Calculations with r2SCAN+rVV10 in VASP were used to find the biaxial strain in the (0001) plane at which the band gap of BN (P6_3/mmc) is 4.49 eV, within 0.02 eV. The setting can only take the values -4.5, -3, -1.5 and 0 %.

The initial calculation at 0 % gives 4.11 eV. Result of the first run is too low, and it was taken at the outermost setting. The search therefore continues on the only side left, with -3 %, giving 4.36 eV. The last two runs, joined by a straight line, reach the target at roughly -4.6 %. At -4.5 %, the nearest possible setting, the result is 4.49 eV. That is within the tolerance of the target, so the search stops here after three runs.